Tuning the density of GaAlAs2 (P3m1) by biaxial strain in the (0001) plane

The task is to locate the biaxial strain in the (0001) plane at which GaAlAs2 (P3m1) reaches a density of 4.348 g/cm³, with a tolerance of 0.010 g/cm³. Calculations were done with PBEsol in GPAW. Only the following settings can be checked: 0, +1.5, +3 and +4.5 %.

First, at 0 %: 4.452 g/cm³. At this stage the value is too high. Given that stretching a crystal usually lowers its density, +3 % is the setting to try. It returns 4.250 g/cm³. Drawing a straight line through the last two results puts the target near +1.5 %. At +1.5 %, the nearest setting available, the result is 4.350 g/cm³. This lies within tolerance of the target of 4.348 g/cm³, and the search ends after three runs.